Screening crystals of space group Pmm2 by Fermi velocity

I looked for one of 10 crystals of space group Pmm2 with a Fermi velocity of 2.848 ×10⁵ m/s within 0.300 ×10⁵ m/s, calculating the candidates one by one with LDA in FLEUR. Bear in mind that the structures were relaxed with a different method, PBE, before these runs.

The mean atomic mass of each candidate, which was already available, is shown in the table that follows.

```
candidate	mean atomic mass (u)
FeCoPd2	81.9
CdAg2Pb	133.8
Ag2AuRu	128.4
GaInAsN	68.4
Ni2SiGe	54.5
LiInTeO	66.3
FeCo3	58.2
TlCdAg2	133.1
InCdAg2	110.7
FeCoNi2	58.0
```

Past results for crystals of space group Pmm2 show the mean atomic mass and Fermi velocity rising together for the most part, with a higher mean atomic mass generally meaning a higher Fermi velocity. That shaped the order of the search.

CdAg2Pb was calculated first and gave a Fermi velocity of 8.657 ×10⁵ m/s.

Being above the target, this pointed towards a lower mean atomic mass, so I took FeCoPd2 next, with a mean atomic mass of 81.9 u, and got 2.903 ×10⁵ m/s.

This crystal fits the target, so no further candidates needed checking.